The task is to find out at which biaxial strain in the (0001) plane the mean nearest-neighbour distance of Sn3N4 (P6_3/m) equals 2.022 Å, within 0.001 Å, using calculations with SCAN in VASP 6.6.1. One practical point before we go on: calculations can be done only at -3, -2, -1 and 0 %.

For a start, we try -3 %, which gives 2.009 Å.

The current result is too low. We can use what we know, namely that stretching a crystal usually moves its atoms apart, to pick -1 % as the next setting. It gives 2.022 Å.

This falls within the tolerance, so the search is finished.